## Finding the biaxial strain in the (10-10) plane at which Zr2Hf2C3N (R-3m) reaches the wanted mean nearest-neighbour distance

Using PBE in VASP, we search for the biaxial strain in the (10-10) plane at which the mean nearest-neighbour distance of Zr2Hf2C3N (R-3m) equals 2.296 Å within 0.001 Å. Runs are possible only at -0.8, 0, +0.8 and +1.6 %.

The first run, at 0 %, gives 2.308 Å. So far the result is too high, and stretching a crystal usually moves its atoms apart. The search therefore moves to -0.8 %, giving 2.296 Å. This is close enough to the target, and the search ends after two runs.